Setting the density of Hf2SiSnO8 (I-4m2) through the biaxial strain in the (001) plane

Calculations with PBEsol, carried out in Quantum ESPRESSO 7.5, are used to find the biaxial strain in the (001) plane at which Hf2SiSnO8 (I-4m2) has a density of 7.342 g/cm³, to within 0.010 g/cm³. At settings other than -1, 0, +1 and +2 %, no runs could be done.

Starting at -1 %, one obtains 7.437 g/cm³. The current result is too high, and stretching a crystal usually lowers its density. This fixes the side on which the next setting is chosen. At 0 % the calculation gives 7.338 g/cm³. The result therefore agrees with the target of 7.342 g/cm³ within the tolerance, and no further run is needed.